Dependence of the density of HfTaC2 (R-3m) on biaxial strain in the (10-10) plane

This entry determines the biaxial strain in the (10-10) plane at which the density of HfTaC2 (R-3m) reaches 14.5 g/cm³, within 0.1 g/cm³, using PBEsol calculations in VASP. Of all possible settings, only -3, -2, -1 and 0 % are covered by calculations.

The search begins at −2 %, with a result of 14.2 g/cm³.
So far the result is too low, and stretching a crystal usually lowers its density. The search therefore moves to −3 %, which gives 14.4 g/cm³.
The search is complete after two runs, since the result lies within the tolerance.